The question here is which of 11 crystals of space group P-4m2 has a minimum direct gap of 1.211 eV, within 0.040 eV. We calculate the minimum direct gap one candidate at a time, with PBE in Quantum ESPRESSO 7.5.

For reference, the candidates and their formation energies from earlier calculations are:

| candidate | formation energy (eV/atom) |
|---|---|
| Zr3HfS8 | -1.3471 |
| HfSn3O8 | -1.9650 |
| ZrHf2GeO8 | -2.8508 |
| Al2GaInSb4 | -0.1467 |
| Hf3TiS8 | -1.2127 |
| Cd2TeS | -0.5095 |
| Zn5CdO6 | -1.3279 |
| B2BiAs | 0.5055 |
| MgZnO2 | -2.0130 |
| LuSbN2F2 | -1.5817 |
| Ba2Ti2N3F3 | -2.1839 |

For crystals of space group P-4m2, earlier calculations suggest that as formation energy rises, minimum direct gap tends to fall. The choice of the next candidate follows this trend. For Ba2Ti2N3F3, the first candidate, we get 1.392 eV. That is too high, so we move to a crystal with a higher formation energy: HfSn3O8, at -1.9650 eV/atom. It gives 1.238 eV. This crystal meets the target within the tolerance. The search took two runs in total.